The question here is which of 10 crystals that contain strontium has a minimum direct gap of 3.80 eV, within 0.10 eV. The minimum direct gap is calculated with WC in SIESTA 5.4.2, one candidate at a time. Here is the formation energy of each candidate, as known from earlier calculations:

| candidate | structure | formation energy (eV/atom) |
|---|---|---|
| Sr2AsBr | R-3m | -1.7956 |
| SrHfO3 | P4/mbm | -3.5701 |
| Sr2CaS3 | P-3m1 | -2.4078 |
| SrTiO3 | cubic perovskite | -3.4261 |
| SrZrO3 | R-3c | -3.4821 |
| SrHfO3 | R-3c | -3.5682 |
| SrCdPF | P4/nmm | -1.9920 |
| Sr2MgB2Se6 | C2/m | -1.0259 |
| Sr2ZrTiO6 | Fm-3m | -3.4501 |
| Sr2ZrPbO6 | P4/mmm | -2.5593 |

For crystals that contain strontium, earlier results suggest that the formation energy and the minimum direct gap mostly move in opposite directions: a higher formation energy tends to mean a smaller minimum direct gap. I chose the candidates with this in mind.

The first candidate was SrTiO3, with a minimum direct gap of 2.19 eV. The value is too low, so the next choice was SrHfO3 (P4/mbm), whose formation energy is lower at -3.5701 eV/atom. It came out at 3.77 eV. Since that is close enough to 3.80 eV, this crystal is the one the search was meant to find, and the search ends after two runs.